The goal: among 8 films with (100) faces, find an ionisation energy of 6.74 eV. Within 0.10 eV is fine. The ionisation energy comes from PBEsol, run in GPAW, candidate by candidate.

The table below shows the band gap for each candidate. We have these from earlier calculations.

```
candidate         crystal structure                   film  band gap (eV)
ZrGeO4(100)                    C2/m                 11.2 Å          3.401
Sr2Zn2AsPF2(100)                  –  8 Å, P at the surface          1.160
Ga2InAs3(100)                  Imm2                  4.1 Å          1.527
Cd2TeSe(100)                 Pmn2_1                  8.9 Å          1.391
CaTiO3(100)                    Pnma                 10.9 Å          2.768
Mg3TeSeS(100)                  Imm2                  6.4 Å          2.104
Ba2CaB2O6(100)                 C2/m                 12.6 Å          3.118
Na2MgCl4(100)                  Pbam                 13.7 Å          3.997
```

Here is a useful trend. Among films with (100) faces, when the band gap is larger, the ionisation energy is mostly higher too. Earlier results show this. We follow it. The first run is Ga2InAs3(100), and it gives 5.20 eV. Below target. Next is CaTiO3(100), whose band gap is larger, at 2.768 eV. We get 6.43 eV. A linear estimate from the last two results says: band gap near 3.081 eV. The nearest candidate left is Ba2CaB2O6(100), with 3.118 eV. Result: 4.04 eV. With Ba2CaB2O6(100) we drifted away from the target. So there's more to it than the band gap. Let's continue. To raise the result, the next candidate needed a larger band gap. Na2MgCl4(100), with 3.997 eV, gave 6.75 eV. That is close enough to 6.74 eV. We are done after four runs.